I went looking among 12 crystals of space group P4/mmm that contain palladium for one with a mean nearest-neighbour distance of 2.57 Å (tolerance 0.01 Å), running LAMMPS with EAM on one candidate after another.

Here are the candidates with their mean atomic mass, which I had beforehand:

| candidate | mean atomic mass (u) |
|---|---|
| FePd3 | 93.8 |
| AuPd | 151.7 |
| Ni6PdPt | 81.7 |
| Cu2AgPd | 85.3 |
| FePd6Pt | 111.2 |
| Fe2Pd9Pt | 105.4 |
| Co2PdPt | 104.8 |
| CoNiPd2 | 82.6 |
| Fe4CoPd5 | 81.4 |
| Al2Ni9Pd | 57.4 |
| NiPd | 82.6 |
| Fe6CoPd5 | 77.2 |

Earlier results for crystals of space group P4/mmm that contain palladium show that those with a higher mean atomic mass mostly have a larger mean nearest-neighbour distance, so I used that to guide my choice.

The first candidate was FePd3. Its mean nearest-neighbour distance is 2.66 Å. The result exceeded the target, and a candidate with a lower mean atomic mass was chosen, Al2Ni9Pd at 57.4 u. This gave 2.57 Å. So this is the crystal I was looking for, and I stopped after two runs.